**Adjusting thickness of a film with (11-20) faces to reach a specified electron affinity in HgCdTe2 (P3m1)**

For HgCdTe2 (P3m1), the thickness of a film with (11-20) faces is varied until the electron affinity comes to 4.38 eV, within 0.04 eV. The calculations use LDA in Quantum ESPRESSO 7.5. Structure relaxation was done separately, with r2SCAN, before these calculations. Calculations are limited to 4.6, 6.9, 9.2 and 11.5 Å.

Run 1, at 11.5 Å: 4.55 eV.

Too high at the extreme setting, so the next run moves inward. At 9.2 Å the result is 4.39 eV.

That meets the target of 4.38 eV. Search complete.